Calculations with PBE in Quantum ESPRESSO 7.5 determine at which biaxial strain in the (100) plane the minimum direct gap of AlInCu2O4 (Imm2) reaches 0.909 eV within 0.007 eV. Calculations are available only at -1, -0.5, 0, +0.5 and +1 %.

We start at 0 %, which gives 0.981 eV. The value is too high. Since a single run gives no direction, a second run follows at −0.5 %, giving 1.019 eV. A straight line through the last two runs reaches the target at about +0.95 %. The nearest available setting, +1 %, gives 0.907 eV. This meets the target within tolerance, which ends the search.

Below, each run is listed in the order in which it was carried out.

| strain (%) | minimum direct gap (eV) |
|---|---|
| 0 | 0.981 |
| −0.5 | 1.019 |
| 1 | 0.907 |